## Search among crystals that contain nitrogen for a crystal with the wanted longitudinal speed of sound

The goal is a longitudinal speed of sound of 4.325 km/s, with a tolerance of 0.200 km/s. We go through 16 crystals that contain nitrogen one at a time and calculate the longitudinal speed of sound with PBE in the unnamed code.

From earlier calculations, the volume per atom of every candidate is already known:

| candidate | volume per atom (Å³) |
|---|---|
| Sc2AlGaN4 (Cm) | 10.39 |
| Sc3HfN4 (Pm-3m) | 11.48 |
| Zr3InN4 (Pm-3m) | 12.53 |
| TiMoN2 (P6_3/mmc) | 9.91 |
| Ti6AlN7 (C2/m) | 9.45 |
| Fe4N (Pm-3m) | 10.86 |
| ScAlGa2In2N6 (Cm) | 13.38 |
| Hf3Ti2N5 (C2/m) | 11.00 |
| HfTi2N3 (P2_1/m) | 10.38 |
| BaCa3Zn2N4 (Amm2) | 18.22 |
| HfTiN2 (P4/nmm) | 10.83 |
| AlIn2N3 (Cmc2_1) | 14.03 |
| BaCaNCl (R3m) | 23.39 |
| Zr3N4 (Fd-3m) | 13.73 |
| Sc3Al2N5 (Immm) | 10.33 |
| YSc4AlN6 (Cm) | 11.64 |

The choice follows a trend in earlier results for crystals that contain nitrogen: where the volume per atom is larger, the longitudinal speed of sound is mostly lower.

For the first candidate, BaCa3Zn2N4, the calculation yields a longitudinal speed of sound of 5.099 km/s. This is too high, so the next candidate has a larger volume per atom: BaCaNCl, at 23.39 Å³. It gives 4.375 km/s. That identifies the crystal in question, which ends the search after two runs.